Goal: find which of 11 crystals that contain bromine comes to a mean nearest-neighbour distance of 3.1216 Å, within 0.0300 Å. I ran SevenNet-l3i5+D3(BJ) in SevenNet, one candidate after another.

Known mean atomic mass of the candidates:

```
candidate    structure  mean atomic mass (u)
Sn2I3Br           P3m1                 116.3
K2CdBr2F2       P4/mmm                  55.5
Cd2BrCl3          Fmm2                  68.5
Zr2BrN2Cl          R3m                  54.3
RbBr         CsCl type                  82.7
LiCuBr2          P-4m2                  57.6
Mg2PBr             R3m                  39.9
Cd3Br4F2        I4/mmm                  77.2
Na2InH4BrO4     P4/nmm                  25.7
Cs2SnI4BrCl       I4mm                 111.9
RbLiIBr            R3m                  74.8
```

In earlier results for crystals that contain bromine, the mean nearest-neighbour distance is mostly larger when the mean atomic mass is higher. This trend guides the choice.

1. I started with Cd2BrCl3, which gives 2.5211 Å.
2. Since the result is below the target, I picked Cs2SnI4BrCl, with a higher mean atomic mass of 111.9 u. Its result is 3.0213 Å.
3. To bring the value up I chose Sn2I3Br, with a higher mean atomic mass (116.3 u). It gives 3.1181 Å.

This is the crystal I was looking for, so the search ends here.